Finding the right share of Al replaced by Ga for the refractive index of LiAlO2 (R-3m)

Our aim was to tune the share of Al replaced by Ga until the refractive index of LiAlO2 (R-3m) came within 0.010 of 1.743. All runs were done in VASP with AK13. The structures we used were relaxed beforehand with a different method, PBEsol. Only the settings 0, 33.3, 66.7 and 100 % were possible for the runs.

The run at 66.7 % comes out at 1.768. The value is above the target, but from a single run we do not know in which direction to move. A second run at 0 % gives 1.673.

With the target between the values at 0 % and 66.7 %, the obvious next step is 33.3 %, which lies in between: 1.720. So the search ends without a match. The results for the neighbouring settings 33.3 % and 66.7 % bracket 1.743, but both are outside the tolerance. We report 33.3 %, which is closest with 1.720. A straight-line estimate between the two gives about 49 %.

For reference, the following table collects every run described above in the order they were done.

```
share replaced (%)  long-wavelength refractive index
66.7                                           1.768
0                                              1.673
33.3                                           1.720
```